# Finding the pressure at which Ge2PbC (P3m1) reaches a target lattice parameter c

The goal is a lattice parameter c of 8.462 Å for Ge2PbC (P3m1), within 0.006 Å, by adjusting the pressure. The runs below were done with rev-vdW-DF2 in VASP 6.6.1. Only the following settings can be run: 0, 0.5, 1, 1.5 and 2 GPa.

At 0 GPa the result is 8.592 Å. Here it helps to recall that pressure usually shortens the lattice parameters. The value is currently too high, so the next run uses 1 GPa and gives 8.524 Å. From a straight line through the two most recent results, the target should be at about 1.91 GPa. The run at 2 GPa, as close as possible to that, gives 8.464 Å. This result is close enough to 8.462 Å, and the search ends after three runs.